## Search over biaxial strain in the (001) plane for a chosen mean nearest-neighbour distance of Si3GeC4 (Cm)

This section looks for the biaxial strain in the (001) plane that gives Si3GeC4 (Cm) a mean nearest-neighbour distance of 1.8202 Å, within 0.0006 Å. All runs use GFN1-xTB in tblite 0.8.0. Calculations are available only at -2, -1, 0, +1 and +2 %.

The starting point is -1 %. There the value is 1.8241 Å.
A result that is too high calls for a change of setting. The change is chosen because stretching a crystal usually moves its atoms apart. -2 % is taken next. It yields 1.8198 Å.
With 1.8198 Å, the run at -2 % is within the tolerance. The search ends here.
Interpolation between the runs puts exactly 1.8202 Å at about -1.91 %.